Determination of the strain along [010] under uniaxial stress yielding a specified mean nearest-neighbour distance for Co2CuRu (C2/m)

A mean nearest-neighbour distance of 2.5069 Å, within 0.0005 Å, was sought for Co2CuRu (C2/m) by varying the strain along [010] under uniaxial stress. All runs were performed with PBEsol in SIESTA 5.4.2. Runs are restricted to the settings 0, +1.2, +2.4 and +3.6 %.

Initially, a value of 2.5147 Å was obtained at 0 %.

With the first run placed at the end of the range and its value found to be too high, the settings on one side were excluded. The calculation at +2.4 % followed and gave 2.5072 Å.

The value agrees with the target of 2.5069 Å within the tolerance, and the search was therefore stopped after two runs.